This section asks one question. What biaxial strain in the (001) plane gives WN (I4/mmm) a density of states near the Fermi level of 0.529 states/eV per atom, within 0.009 states/eV per atom? Runs with PBE in VASP settle it. Only the settings -1.2, 0, +1.2 and +2.4 % are available for runs.

First, a run at 0 %. It gives 0.397 states/eV per atom. This is too low. One run does not show which way to go. So a second run is made at -1.2 %. It gives 0.351 states/eV per atom. The last two runs suggest, on a straight line, about +3.4 %. So the next run is at +2.4 %, the nearest setting. It gives 0.535 states/eV per atom. The value falls within the tolerance. The search took three runs in all.